### Determination of the strain along [001] under uniaxial stress yielding a specified density for SrTe (rock salt)

For SrTe (rock salt), the strain along [001] under uniaxial stress that brings the density to 4.986 g/cm³ within 0.006 g/cm³ was sought through calculations with PET-MAD-S 1.6+D3(BJ) in UPET. Calculations can be performed only at the following settings: -3, -2, -1 and 0 %.

Initially, a value of 4.867 g/cm³ was obtained at 0 %. Because stretching a crystal usually lowers its density, a value that is too low indicates on which side the next setting should lie. Accordingly, −1 % was tried, with a result of 4.905 g/cm³.

A straight line through the last two runs reaches the target at about −3.1 %. The nearest available setting, −3 %, gave 4.984 g/cm³. The value agrees with the target of 4.986 g/cm³ within the tolerance, and the search was therefore stopped after three runs.